The question is which of 13 crystals of three elements has a band gap of 4.228 eV, within 0.200 eV. I calculated the band gap with r2SCAN+D4 in VASP 6.6.1, one candidate at a time. For the geometries, I used structures that had already been relaxed with LDA, a different method. The mean atomic mass is already known for every candidate:

```
candidate,structure,mean atomic mass (u)
GaAuTe2,P3m1,130.47
Na2ICl,R-3m,52.08
K2SeO,P6_3mc,43.29
MgZnO2,Cm,30.42
GaAlN2,P3m1,31.18
InAlN2,P3m1,42.45
Mg2Cu3Ag,R-3m,57.85
Ag2ICl,R-3m,94.52
AlGaO3,C2/m,28.94
MgZnO2,P3m1,30.42
Ga4AsN3,P3m1,49.48
Au2ICl,R-3m,139.07
Li2ICl,R-3m,44.06
```

Earlier results for crystals of three elements show that a higher mean atomic mass mostly goes with a smaller band gap, so that's a useful guide for picking the next candidate. Ga4AsN3 comes first, at 0.000 eV. Too low means going to a lower mean atomic mass. For AlGaO3 (mean atomic mass 28.94 u) the result is 4.132 eV. This crystal fits 4.228 eV, which means the search is over after two runs.